It is to be determined at which biaxial strain in the (001) plane the density of KY2CuS4 (Cmcm) reaches 4.09 g/cm³, within 0.01 g/cm³. This is answered by calculations with PET-OMAD-S+D3(BJ) in UPET. Calculations can be performed only at -1, -0.5, 0, +0.5 and +1 %.

The first run is made at +1 % and gives 3.99 g/cm³. The value obtained so far is too low. Since stretching a crystal usually lowers its density, the next run is made with 0 %, which gives 4.04 g/cm³. A linear estimate places the target at about -1.00 %. Since -1 % is the nearest setting available, the next run is made there, with a result of 4.09 g/cm³. This result is accepted as within the tolerance, and the search is concluded.